## Search over pressure for a set mean nearest-neighbour distance in Mg6Sb3As (R-3m)

Calculations with SevenNet-0, run in SevenNet, are used to find the pressure at which Mg6Sb3As (R-3m) has a mean nearest-neighbour distance of 2.6694 Å to within 0.0040 Å. Calculations are restricted to 0, 1, 2, 3 and 4 GPa, with no values in between.

First run: 2.7064 Å at 1 GPa. Because pressure usually brings the atoms closer together, a value that is too high points towards 3 GPa. That setting yields 2.6714 Å. This is within the tolerance, so the search ends.